Using the unnamed code with r2SCAN, we calculate the minimum direct gap of 13 films that contain carbon one at a time, until one reaches 2.41 eV within 0.20 eV. Below, each candidate is listed with its mean nearest-neighbour distance from earlier calculations.

```
candidate        crystal structure    film  mean nearest-neighbour distance (Å)
KCaCO3F(11-20)               P-6m2  12.9 Å                                 1.76
Si2GeC(11-20)                 P3m1   3.5 Å                                 1.91
Si4GeC(110)                    P-1  13.8 Å                                 2.01
CaC2(001)                   I4/mmm  12.7 Å                                 1.68
WMoSi2C4(11-20)               P3m1   7.7 Å                                 1.88
CO2(100)                  P4_12_12  10.2 Å                                 1.31
CdCN2(11-20)                  R-3m  12.3 Å                                 1.49
Si6GeC(11-20)                  R3m   3.7 Å                                 2.10
Si2Ge3C(100)                  Imm2   9.1 Å                                 2.05
Al4C3(11-20)                  R-3m   8.3 Å                                 1.95
Ag2CO3(001)                 P2_1/m   4.9 Å                                 1.55
GeSn3C2(11-20)                P3m1   7.6 Å                                 2.23
TiSiC2(11-20)                 P3m1   8.0 Å                                 1.90
```

Earlier results for films that contain carbon show that those with a larger mean nearest-neighbour distance mostly have a smaller minimum direct gap. This guides the choice of candidates. First up is Si4GeC(110): 0.25 eV. The value lies below the target. Next is CaC2(001), whose mean nearest-neighbour distance of 1.68 Å is smaller, and it gives 2.05 eV. The linear estimate from the last two results is a mean nearest-neighbour distance of about 1.61 Å. Ag2CO3(001), with 1.55 Å, is nearest among those left and gives 2.20 eV. A linear estimate based on the last two results gives a mean nearest-neighbour distance of about 1.37 Å. Of the remaining crystals, CO2(100) is closest at 1.31 Å, and its result is 5.91 eV. A straight line through the last two results puts the target at a mean nearest-neighbour distance of about 1.54 Å. Of the candidates left, CdCN2(11-20) comes nearest with 1.49 Å, and it gives 2.54 eV. This crystal is the one sought, so the search ends after five runs.